This search runs through 13 crystals that contain platinum one by one. It stops at a Young's modulus of 119.93 GPa, within 6.00 GPa. All calculations use SevenNet-l3i5 in SevenNet.

Each candidate has a volume per atom from earlier calculations. These are listed below.

```json
[
  {"candidate": "FeNiPt2", "structure": "P2/m", "volume per atom (Å³)": 13.824},
  {"candidate": "Co2Ni2Pt", "structure": "R3m", "volume per atom (Å³)": 12.070},
  {"candidate": "Mg2Pt", "structure": "P6_222", "volume per atom (Å³)": 19.131},
  {"candidate": "CoNiPt", "structure": "Imm2", "volume per atom (Å³)": 12.537},
  {"candidate": "NiPdPt2Ge4", "structure": "P2_1", "volume per atom (Å³)": 16.040},
  {"candidate": "FeNi2Pt", "structure": "Pmmm", "volume per atom (Å³)": 12.352},
  {"candidate": "TiPt3", "structure": "Cu3Au type", "volume per atom (Å³)": 15.422},
  {"candidate": "Pt2SiGe3", "structure": "Pn-3m", "volume per atom (Å³)": 17.608},
  {"candidate": "CoNi2Pt", "structure": "Pmmm", "volume per atom (Å³)": 12.207},
  {"candidate": "Al7Co5Pt2", "structure": "P2/m", "volume per atom (Å³)": 12.462},
  {"candidate": "Fe2Co3Pt3", "structure": "P4mm", "volume per atom (Å³)": 12.758},
  {"candidate": "AgPt3", "structure": "Cu3Au type", "volume per atom (Å³)": 16.097},
  {"candidate": "MgPtSb", "structure": "half-Heusler", "volume per atom (Å³)": 21.417}
]
```

Earlier results for crystals that contain platinum show a trend. Those with a larger volume per atom mostly have a lower Young's modulus. This guides the choice.

Candidate one is CoNi2Pt. Result: 212.59 GPa. The result is too high. Next is AgPt3, with a larger volume per atom (16.097 Å³). It gives 138.48 GPa. Fitting a straight line to the last two points gives a volume per atom of about 17.071 Å³. Pt2SiGe3, at 17.608 Å³, is the nearest match left. It yields 24.90 GPa. The search ends without a match. Based on the results so far and the rule that guided the search, the wanted crystal should have a volume per atom between 16.097 Å³ and 17.608 Å³. No untried candidate falls in that range. The closest result was that of AgPt3, at 138.48 GPa.